# Finding a crystal with a given formation energy among crystals that contain calcium

The question was which of 13 crystals that contain calcium had a formation energy of -0.615 eV/atom, within 0.090 eV/atom. We calculated the formation energy one candidate at a time, with PBEsol in VASP. From earlier calculations we already had the volume per atom of each candidate, listed below.

| candidate | structure | volume per atom (Å³) |
|---|---|---|
| CaAg4SbP | R3m | 19.7 |
| CaC2 | P-1 | 15.5 |
| Ca2Zr2Ni3O8 | I4/mmm | 12.0 |
| Ca4TiRuO8 | Cmmm | 12.3 |
| Ca4CoNiO6 | C2/m | 12.0 |
| CaGaAsO | P6_3mc | 18.7 |
| CaLiAlAu | F-43m | 18.1 |
| CaZrCo4Si4 | C2/m | 13.7 |
| CaHg5 | P6/mmm | 25.3 |
| CaCd2As2 | P-3m1 | 23.5 |
| CaLuScTe2Se2 | P2/m | 28.2 |
| Ca2PbO4 | Pbam | 13.7 |
| CaGe2PbO6 | Fm-3m | 10.9 |

Earlier results for crystals that contain calcium showed that those with a larger volume per atom mostly had a higher formation energy. We used that to guide the choice. The search began with CaHg5, at -0.190 eV/atom. That was too high, so the next crystal had a smaller volume per atom. It was CaCd2As2, with 23.5 Å³, and it gave -0.583 eV/atom. That matched the target of -0.615 eV/atom, and the search ended after two runs.